## A search of crystals that contain aluminium for a prescribed elastic constant C11

For 8 crystals that contain aluminium, the elastic constant C11 is not yet known. The crystal that reaches 127.6 GPa, within 7.0 GPa, is located by calculating the candidates successively with MACE-MPA-0 in MACE.

Listed below is the formation energy of each candidate, as found in earlier calculations.

```
candidate   structure  formation energy (eV/atom)
Mn2AlGaGe2       P4mm                      -0.195
NbAl2Ni       Heusler                      -0.174
Al3CuAg          P3m1                      -0.054
NbAl5Ni4       P4/mmm                      -0.604
Al2CuAg          P3m1                      -0.019
Nd2TiAlO6      P4/mmm                      -3.280
Al4CuPt3           R3                      -0.872
ScAl2GaO6       P-3m1                      -2.971
```

The choice follows a trend seen in earlier results for crystals that contain aluminium, in which a higher formation energy mostly goes with a lower elastic constant C11.

The first candidate is NbAl5Ni4, for which the elastic constant C11 comes out as 226.2 GPa.

This is too high, so a crystal with a higher formation energy is taken next: Al3CuAg, whose formation energy is -0.054 eV/atom. It gives 125.9 GPa.

The search thus ends with this crystal, whose value matches the target of 127.6 GPa within the tolerance.